The target was an in-plane stress of 0.8 GPa for CaMg14Nb (P-6m2), within 0.2 GPa, reached by varying the biaxial strain in the (0001) plane. The calculations used PBEsol in the unnamed plane-wave code. Runs were possible only at -1.6, -0.8, +0.8 and +1.6 %.

A first calculation at -0.8 % returned -0.8 GPa. It is known that more stretching needs more tensile stress. Because the current value was too low, +0.8 % was chosen next. It gave 0.7 GPa. The result fell inside the tolerance, so no further runs were made. The search took two runs.